The aim is to find the biaxial strain in the (100) plane at which Nb2O5 (C2/m) has an in-plane stress of -1.90 GPa, within 0.40 GPa. The in-plane stress is calculated with r2SCAN+rVV10 in the unnamed plane-wave code. The available settings are limited to -1.5, -0.75, +0.75 and +1.5 %.

We start at +0.75 %, which gives 1.76 GPa.
Given that more stretching needs more tensile stress and that the present value is too high, the next run uses -0.75 %. Its result is -1.88 GPa.
With this result inside the tolerance, the search is complete after two runs.